**Crystals of space group I-4m2: a search by Young's modulus**

Among 12 crystals of space group I-4m2, which one has a Young's modulus of 97 GPa, within 2 GPa? I find out with PET-OMAD-S+D3(BJ) calculations in UPET, one crystal at a time. The table below lists the volume per atom of each candidate, taken from earlier calculations.

```
candidate   volume per atom (Å³)
Al2GaSb2As                 25.88
Al2GaSbAs2                 24.07
AlGa2P3                    19.69
AlGa2As2P                  21.25
AlGa2N3                    10.89
AlGa2As3                   22.10
AlGa2Sb3                   27.74
Zn5Te3Se2                  24.80
Ga4InSb5                   28.61
Al2InSb2As                 27.62
Al2BSbAs2                  20.76
AlGa2As2N                  17.90
```

Earlier results for crystals of space group I-4m2 show that those with a larger volume per atom mostly have a lower Young's modulus. I use this to choose the next candidate.

1. I start with Zn5Te3Se2. The calculation gives 65 GPa.
2. Too low. The next candidate should have a smaller volume per atom, so I pick AlGa2As3 (22.10 Å³), which gives 94 GPa.
3. I draw a straight line through the last two points and read off a volume per atom of about 21.82 Å³. Among those left, AlGa2As2P (21.25 Å³) is nearest, and I get 98 GPa.

So this crystal is the one I wanted, and I stop here.